The question is this. At which pressure does the lattice parameter a of Ta3Ru2 (P4/mmm) reach 3.1784 Å, within 0.0009 Å? We answer it with calculations using PBEsol in VASP. Only a fixed set of settings can be run: 0, 1.5, 3 and 4.5 GPa.

The search begins at 0 GPa, and this run gives 3.1847 Å.
Here the result is too high. Since pressure usually shortens the lattice parameters, we can tell where to look rather than guess. The next run uses 1.5 GPa, and it yields 3.1787 Å.
We are now within the tolerance, and the search is complete.